# Finding the share of Cd replaced by Mg that gives CdTe (zinc blende) a chosen Grüneisen parameter

We seek the share of Cd replaced by Mg at which CdTe (zinc blende) has a Grüneisen parameter of 0.579, within 0.010. The calculations use PBEsol in VASP. The available settings are 0, 25, 50, 75 and 100 %. No others can be used.

The search begins at 100 %. This gives 0.357. An extreme setting was tried first. The value there is too low. Only one direction is left open. Setting 75 % is run next. It yields 0.381.

Right direction, too small a step. The next run goes further, to 25 %. It returns 0.478. The step helped, but not enough. We continue to 0 %. This gives 0.576. That lies within the tolerance. The search took four runs.